# Which of the point defects in crystals that contain selenium has the change in volume per atom we need

Among 9 point defects in crystals that contain selenium, the aim was to find one whose change in volume per atom is -2.92 %, give or take 0.20 %. Each candidate was calculated in turn with PBEsol, using VASP.

The table below gives the distance to the site's neighbours for each candidate, taken from earlier calculations.

```
candidate  crystal structure                      defect  mean distance to neighbours (Å)
NiTeSe                  P3m1   S-doped, cell of 27 atoms                           2.2444
HgCdSe2                 P3m1                      25% In                           2.6557
Sn2SeS3                 Imm2  Al-doped, cell of 24 atoms                           2.5010
ZnHgTeSe                 R3m  Cu-doped, cell of 28 atoms                           2.4369
ZrSe2                 Pca2_1  Hf-doped, cell of 24 atoms                           2.7155
K3SbSe4                  R3c   S-doped, cell of 32 atoms                           2.3539
Zn6TeSeS4               P3m1                    4.17% Al                           2.3463
ReSeS                  F-43m  Br-doped, cell of 24 atoms                           2.5257
CdHg5SeS5               P3m1                      20% Bi                           2.8937
```

Earlier results for point defects in crystals that contain selenium show that those with a larger distance to the site's neighbours mostly have a larger change in volume per atom, and I used that to guide the choice.

The first candidate was Hf-doped ZrSe2, with a change in volume per atom of -0.23 %. With the result too high, I turned to Al-doped Sn2SeS3, which has a smaller distance to the site's neighbours (2.5010 Å), and obtained -2.81 %. So this is the crystal in question, and the search ended after two runs.